# Locating the shear strain between [001] and [110] at which BaTiO3 (cubic perovskite) attains a given mean nearest-neighbour distance

Using VASP with PBEsol, we determine the shear strain between [001] and [110] at which the mean nearest-neighbour distance of BaTiO3 (cubic perovskite) comes to 2.148 Å, allowing a tolerance of 0.001 Å. Runs are limited to 0, +1.5, +3 and +4.5 %, and no intermediate settings are available.

Starting at 0 %, we obtain 2.151 Å. At the extreme setting used first, the value was too high. Settings on one side are therefore the only ones left, and +3 % was tried next. It gave 2.145 Å. Drawing a straight line through the two most recent points gives about +1.5 % for the target. The closest setting we can use is +1.5 %, and it yields 2.148 Å. With this, the target of 2.148 Å is met within the tolerance, and the search stops here.